Screening crystals of space group R3m that contain sulfur for a target elastic constant C33

Calculations with r2SCAN in VASP are used to identify which of 8 crystals of space group R3m that contain sulfur has an elastic constant C33 of 89.3 GPa, within 2.0 GPa. The candidates are treated one at a time. The following table lists the formation energy of the candidates, taken from earlier calculations.

| candidate | formation energy (eV/atom) |
|---|---|
| MgHg3Se2S2 | -0.5436 |
| InCdPS | -0.5738 |
| KNbS3 | -1.1818 |
| AlCdPS | -0.7807 |
| GaHgSbS | -0.2862 |
| ScCdPS | -1.0264 |
| MgCd3Se2S2 | -0.9617 |
| AgSbS2 | -0.1452 |

Earlier results for crystals of space group R3m that contain sulfur show that those with a higher formation energy mostly have a higher elastic constant C33. This guides the choice of candidates.

1. The first candidate is GaHgSbS, whose elastic constant C33 comes out as 111.3 GPa.
2. The result lies above the target. Moving to a lower formation energy, the next candidate is InCdPS, at -0.5738 eV/atom, and it gives 113.7 GPa.
3. For InCdPS, the result deviates further from the target, which the rule of thumb does not predict. Factors other than the formation energy evidently contribute, and the search continues. As the value exceeds the target, the next candidate is chosen with a lower formation energy. This is MgCd3Se2S2 (-0.9617 eV/atom), which yields 90.6 GPa.

The result matches the target of 89.3 GPa, so this is the crystal that was looked for.